**Matching a target formation energy among crystals that contain selenium**

We look for a formation energy of -0.778 eV/atom, within 0.040 eV/atom, among 9 crystals that contain selenium. Each candidate is calculated in turn with SevenNet-0+D3(BJ) in SevenNet 0.13.0.

The table below collects the volume per atom for every candidate, as found in earlier calculations.

```
candidate           volume per atom (Å³)
HfSe2 (P2_1/c)                      22.2
Mg2GaAgSe4 (I-42m)                  25.3
WSe2 (P6_3/mmc)                     20.2
K3NaSe2O8 (P-3m1)                   16.2
Sb2TeSe2 (R3m)                      28.2
Bi2Sb4Te7Se2 (Cm)                   30.9
Mg2Zn3Cd2Se7 (R3m)                  25.3
AlGaSe3 (Cm)                        22.2
Sb4Se3S3 (Pmn2_1)                   24.8
```

Among crystals that contain selenium, a larger volume per atom has mostly gone with a higher formation energy in earlier results. The search uses this to pick candidates.

The search begins with Bi2Sb4Te7Se2, whose formation energy is -0.219 eV/atom.

Too high, so a smaller volume per atom is wanted next. Mg2GaAgSe4, with 25.3 Å³, gives -0.814 eV/atom.

This crystal is the one that was looked for, so the search stops here.